Runs with PBE in GPAW are used to find the biaxial strain in the (10-10) plane at which ZnGeO3 (R3c) reaches a strain normal to the plane of -0.945 %. A deviation of up to 0.100 % is accepted. Calculations are available only at -2, -1, +1 and +2 %.

A first calculation at +2 % yields -1.331 %. A result that is too low calls for a change of setting. The change is chosen because a crystal that is stretched in a plane usually gets thinner across it. +1 % is taken next. It yields -0.690 %. The target is -0.945 %. It lies between the results of +1 % and +2 %, which are next to each other. Neither is close enough. The best available setting is +1 %, giving -0.690 %. Interpolating between the two gives about +1.4 %.